Which of the 15 crystals of space group F-43m has a formation energy of -1.8693 eV/atom, to within 0.1000 eV/atom? The formation energy is calculated for one candidate at a time with PBEsol in VASP 6.6.1. The mean atomic mass of each candidate is already known and is listed below.

| candidate | mean atomic mass (u) |
|---|---|
| SrCaHfPbO6 | 60.94 |
| MnFePdSi | 61.32 |
| NiCuRhRu | 81.55 |
| BaCaHfSnO6 | 57.06 |
| CsRbInAgI6 | 120.25 |
| CuAgPdSb | 99.90 |
| MgCr4NiO8 | 29.93 |
| TaAlCuPt | 116.64 |
| TbLuMn4 | 92.28 |
| AlCuAgRh | 75.33 |
| TiTaW2 | 149.12 |
| TiAlNi4 | 51.60 |
| Sc4MnZnSe8 | 66.57 |
| BaNaTiNbO6 | 39.71 |
| Li2InNi | 46.85 |

The search draws on a trend seen in earlier results for crystals of space group F-43m, where a higher mean atomic mass mostly comes with a higher formation energy.

For the first candidate, MnFePdSi, the result is -0.2970 eV/atom.

Since the value is too high, MgCr4NiO8 is tried next because of its lower mean atomic mass of 29.93 u. Its result is -1.9102 eV/atom.

As this falls within the tolerance, the search ends with this crystal after two runs.